**The minimum direct gap of AlGa2N3 (P3m1) and the biaxial strain in the (11-20) plane needed to hit the target**

My goal was a minimum direct gap of 2.04 eV for AlGa2N3 (P3m1), within 0.02 eV, by adjusting the biaxial strain in the (11-20) plane. I did the calculations in ABINIT at the PBEsol level. I can't choose the setting freely. The runs can be done at -1, 0, +1 and +2 % and at no other values.

I began with 0 %, which gave 2.39 eV. The value was above the target. Since a single run doesn't show the direction, I made a second one at +2 %, which gave 2.03 eV. This meets the target of 2.04 eV within the tolerance, and I ended the search after two runs.